The aim is to find the biaxial strain in the (0001) plane at which the density of LaCo3B4O12 (R32) reaches 4.914 g/cm³, within 0.006 g/cm³. Calculations with PBEsol in GPAW are used to answer this. Only the settings 0, +1, +2 and +3 % were available for the runs.

The first run, at +2 %, gives 4.875 g/cm³. At this point the result is too low. It is known that stretching a crystal usually lowers its density. This points the search toward 0 %, where the value is 4.958 g/cm³.

According to a straight line through the previous two runs, the target lies at about +1.1 %. At +1 %, the setting closest to this, the calculation gives 4.917 g/cm³. At +1 %, the calculation gives 4.917 g/cm³, which meets the target of 4.914 g/cm³. In total, three runs were needed.